This page records a search for the pressure at which the lattice parameter a of PbF4 (I4/mmm) comes to 4.32 Å, with a tolerance of 0.01 Å. All runs use PBE+D3(BJ) in VASP 6.6.1. Any answer must be taken from the settings that can actually be run, which are 0, 2, 4 and 8 GPa.

Starting at 0 GPa, the result is 4.35 Å.

The current value is too high. It is known that pressure usually shortens the lattice parameters, so 2 GPa is the sensible next step. The run at 2 GPa gives 4.32 Å.

That is close enough to the target of 4.32 Å, and the search stops after two runs.